## Finding a crystal with a chosen band gap among crystals that contain aluminium

Aim: a crystal among 13 crystals that contain aluminium with a band gap of 0.8 eV, within 0.2 eV. Method: HSE06 in VASP, one candidate at a time. Before these calculations, I had relaxed the crystal structures with PBEsol.

I use the known mean atomic mass of each candidate, given in this table:

| candidate | structure | mean atomic mass (u) |
|---|---|---|
| AlGaAsN | Pmm2 | 46.4 |
| Al4GaInAs6 | P3m1 | 61.8 |
| Al2BP3 | I-4m2 | 26.3 |
| Al2In3As2P3 | Imm2 | 64.1 |
| AlIn3As2P2 | Pm | 72.9 |
| NaAlGe | half-Heusler | 40.9 |
| Al2GaInSb4 | R3m | 90.7 |
| ScAl2GaN4 | Cm | 28.1 |
| Al2SbAs | Ima2 | 62.7 |
| AlGa5N6 | P3m1 | 38.3 |
| Y2VAlO7 | Cm | 33.4 |
| AlInO3 | P6_3/mmc | 38.0 |
| AlGaBiSb | P3m1 | 106.9 |

Guide for the search: among crystals that contain aluminium, earlier results show that a higher mean atomic mass mostly comes with a smaller band gap.

My first calculation is for AlIn3As2P2. It gives 1.3 eV.

The last value is too high. I continue with Al2GaInSb4, whose mean atomic mass of 90.7 u is higher, and get 0.8 eV.

This is the crystal sought. The search is complete.